Aim: find which of 10 crystals that contain silicon reaches an elastic constant C44 of 118 GPa, give or take 6 GPa. Method PET-OMAD-S, program UPET, one crystal at a time. For each candidate the volume per atom is already known from earlier calculations, as follows.

| candidate | volume per atom (Å³) |
|---|---|
| Pd6SiGe2 (P-6) | 14.49 |
| VWSi2Ge2 (P4/mmm) | 13.75 |
| Si4SnC5 (I-4m2) | 11.33 |
| Si5CN8 (F-43m) | 7.75 |
| CdSiSbP (R3m) | 24.97 |
| Ta6Si2B (P-62m) | 15.13 |
| TaSi2 (P6_222) | 14.31 |
| TaNb3Si2C6 (P3m1) | 12.78 |
| SiGe2Pb (I-42d) | 25.78 |
| SiSn (P3m1) | 26.87 |

For crystals that contain silicon, earlier results suggest that the elastic constant C44 is mostly lower where the volume per atom is larger. I pick candidates on that basis.

1. First candidate: Pd6SiGe2. Its elastic constant C44 comes out as 73 GPa.
2. Too low, so next a crystal with a smaller volume per atom: Si5CN8, at 7.75 Å³. It gives 172 GPa.
3. Taking the last two results as a straight line, the target lies at a volume per atom near 11.43 Å³, so I calculate Si4SnC5 (11.33 Å³) next: 177 GPa.
4. The result for Si4SnC5 moved away from the target, against the rule of thumb, so volume per atom is not all that counts. I carry on. Since the value is too high, I pick TaSi2, whose volume per atom is larger at 14.31 Å³. Result: 120 GPa.

This is the crystal I was looking for, and the search ends after four runs.